**Adjusting strain along [1-100] under uniaxial stress to reach a target transverse strain in Zr2Ti3N5 (R-3m)**

For Zr2Ti3N5 (R-3m), the strain along [1-100] under uniaxial stress is varied until the transverse strain comes to −0.534 % within 0.060 %, with each run calculated by PET-OMat-S in UPET. We can run the calculations at -2, -1, +1 and +2 %, and at no other settings.

The search begins at −1 %, which gives 0.282 %. So far the result is too high. It is known that a crystal that is stretched in one direction usually shrinks across it. Following this, the search moves to +2 % and obtains −0.541 %.

With this result inside the tolerance, no further runs are needed. For exactly −0.534 %, the interpolated setting is about +1.97 %.